At which biaxial strain in the (001) plane does the mean nearest-neighbour distance of W2MoSe3S3 (Cm) reach 2.460 Å, within 0.001 Å? Calculations with GFN1-xTB in tblite answer this. Calculations can be done at -1.5, -0.75, 0, +0.75 and +1.5 % and at no other setting.

The first run, at 0 %, gives 2.456 Å.

It is known that stretching a crystal usually moves its atoms apart. With the current value too low, the search continues at +0.75 %, which yields 2.461 Å.

This agrees with 2.460 Å to within the tolerance, and the search is complete.